# Determination of the biaxial strain in the (001) plane at which Li4BrCl3 (C2/m) attains a specified band gap

At which biaxial strain in the (001) plane does the band gap of Li4BrCl3 (C2/m) come to 5.41 eV, to within 0.01 eV? This is answered here by PBEsol+D3(BJ) calculations using GPAW. All crystal structures had first been relaxed with PBEsol before the values were calculated. Calculations are available only at the settings -1.5, 0, +1.5 and +3 %.

The initial run is carried out at 0 % and gives 5.47 eV.

This is too high. Since one run does not show which direction to take, a second run is made at +1.5 %, giving 5.41 eV. The tolerance is met, and no further runs are needed. In all, two runs were made.